**Locating a target strain normal to the plane for Mg3Zn2Cd3O8 (Pmm2) by scanning the biaxial strain in the (001) plane**

The target is a strain normal to the plane of 1.432 % (within 0.300 %) for Mg3Zn2Cd3O8 (Pmm2). Calculations with MACE-MPA-0 in MACE locate the required biaxial strain in the (001) plane. The accessible settings are limited to -3, -1.5, +1.5 and +3 %.

The first run, at +1.5 %, gives -1.184 %. At this stage the result is too low. It is known that a crystal that is stretched in a plane usually gets thinner across it. The search therefore moves to -1.5 %, which yields 1.325 %. This lies within the tolerance of the target, so the search ends after two runs.